To find out at which pressure the volume per atom of GeBi2Te2S2 (I-4m2) equals 24.7 Å³ to within 0.2 Å³, a series of PBEsol calculations was run in VASP. Only the settings 0, 2, 4, 6 and 8 GPa were available for the runs.

The search begins at 0 GPa, where the result is 27.2 Å³. It is known that pressure lowers the volume per atom. As the current value was too high, this pointed towards 4 GPa, and that run returned 25.4 Å³. A straight line through the last two runs reaches the target at about 5.6 GPa, so the next run was made at the nearest available setting, 6 GPa, which gives 24.7 Å³. That is within the tolerance, so this run concluded the search.

All the runs discussed so far are summarised below in the sequence in which they were performed.

```
pressure (GPa)	volume per atom (Å³)
0	27.2
4	25.4
6	24.7
```